For Mg3BN3 (P4/mmm), the biaxial strain in the (001) plane is varied until the minimum direct gap comes within 0.01 eV of 0.94 eV. All runs use r2SCAN in VASP. The choice of setting is limited to -3, -2, -1 and 0 %.

First run: 1.03 eV at -2 %.

This is too high. One run does not show which way to go, so a second run is made at 0 %. It gives 0.84 eV.

The next setting comes from a straight line through the last two runs, which gives about -1.1 %. The nearest available choice is -1 %. The run there gives 0.94 eV.

That is within the allowed distance from 0.94 eV. The search is complete.